## Finding the pressure that gives GaS (R-3m) a desired density

Using VASP 6.6.1 with r2SCAN+D3(BJ), we looked for the pressure at which GaS (R-3m) attains a density of 4.14 g/cm³, accepting results within 0.02 g/cm³. Runs are available at 0, 1, 2 and 4 GPa and at no other settings.

Our first calculation was done at 0 GPa. It yields 3.93 g/cm³. The value so far is too low. Since pressure raises the density, the next run moved to 2 GPa, which gave 4.13 g/cm³. This is within the tolerance of the target value, so the search ends here after two runs.